The strain along [110] under uniaxial stress at which the minimum direct gap of AlAs (zinc blende) equals 1.88 eV, to within 0.01 eV, is found by calculations in GPAW 26.7.0 with PBEsol. The calculations are restricted to the settings -3.6, -2.4, -1.2 and 0 %.

The search begins at -3.6 %, where the value is 1.72 eV. The first run lies at a limit of the range, and its result is too low. Only one direction is left. The run at -2.4 % gives 1.79 eV. A line through the last two points meets the target at about -0.9 %. The run at -1.2 %, the nearest setting, yields 1.85 eV. Since the last step fell short, 0 % is tried next. The result is 1.88 eV. The deviation from the target 1.88 eV is within the tolerance. The search ends here.